For Sn2TeSe (R-3m) we set out to find the shear strain between [1-100] and [0001] at which its mean nearest-neighbour distance reaches 3.0955 Å, within 0.0050 Å, by calculation with PBE in CP2K 2026.2. The calculations could only be carried out at 0, +2.25, +4.5 and +6.75 %, so the answer has to be read from these settings.

A first run at +2.25 % yielded 3.0625 Å. The result lay too low. To learn which way to move, we ran a second calculation at +6.75 %, giving 2.9931 Å. Drawing a straight line through the two most recent results puts the target near +0.1 %. We therefore chose 0 %, which is as close as the settings allow, and found 3.0974 Å. Since this is within the tolerance, the search was complete.